Here we look for a crystal among 14 crystals that contain arsenic with a band gap of 0.838 eV, within 0.060 eV, calculating the band gap with PBE in Quantum ESPRESSO 7.5 candidate by candidate. Before these calculations, all structures had been relaxed with PBEsol.

To guide the choice, the mean atomic mass is known for all candidates:

```
candidate         mean atomic mass (u)
Ga2In2SbAs3 (Pm)                 89.45
BaNi2AsP (I4mm)                  72.12
Ga5As4P (R3m)                    67.93
GaInAsP (Cm)                     72.61
AlIn2As3 (C222)                  80.23
Al3Ga2AsP4 (Cm)                  41.92
AlInAsP (P3m1)                   61.92
V3WAs4 (P-3m1)                   79.54
In3Sb2As (P3m1)                 110.48
Lu2AsPO8 (I-4m2)                 48.65
Co4W4B2AsP (Pm)                  91.55
GaIn4As3P2 (R3m)                 81.57
Al4Sb2AsP (Pm)                   57.17
Al8Sb3AsP4 (R3m)                 48.75
```

For crystals that contain arsenic, earlier results point to a simple pattern: the mean atomic mass and the band gap tend to move in opposite directions. A higher mean atomic mass mostly means a smaller band gap, and the choice follows from that.

The first crystal calculated is Ga5As4P. Its band gap is 0.679 eV. That is too low, so the next candidate has a lower mean atomic mass: AlInAsP, with 61.92 u. It gives 0.822 eV. The result falls within the tolerance, so this crystal is the answer and no more candidates need checking.